**Finding a crystal with a chosen maximum zone-centre phonon frequency without LO shift among crystals of space group R3m**

Which of these 14 crystals of space group R3m has a maximum zone-centre phonon frequency without LO shift of 234.33 cm⁻¹, within 30.00 cm⁻¹? We calculate the maximum zone-centre phonon frequency without LO shift for one candidate at a time, using PBEsol in SIESTA.

Before we start, it helps to look at the volume per atom of each candidate. These values come from earlier calculations:

```
candidate   volume per atom (Å³)
In7As3P4                   27.05
NiAgPBr                    17.59
PdSnSb2                    30.52
LiBSe2                     18.28
MgPbSeS                    23.40
AlIn3Bi2P2                 30.16
ZnCdTe2                    31.55
GaInAsP                    24.45
HgPb3Te4                   41.43
InBN2                      10.56
NbCu3Te3Se                 25.01
TiCdAsP                    24.27
Si3Ge                      20.92
ZnSiN2                     10.52
```

Here is a helpful pattern from earlier results: among crystals of space group R3m, the maximum zone-centre phonon frequency without LO shift mostly falls as the volume per atom rises. So we let the volume per atom guide our choice.

First we calculate ZnSiN2 and get a maximum zone-centre phonon frequency without LO shift of 998.59 cm⁻¹.

To bring the value down, we go to a crystal with a larger volume per atom: PdSnSb2, at 30.52 Å³. This gives 207.73 cm⁻¹.

This crystal meets the target of 234.33 cm⁻¹, so no more candidates need to be checked. In total the search took two runs.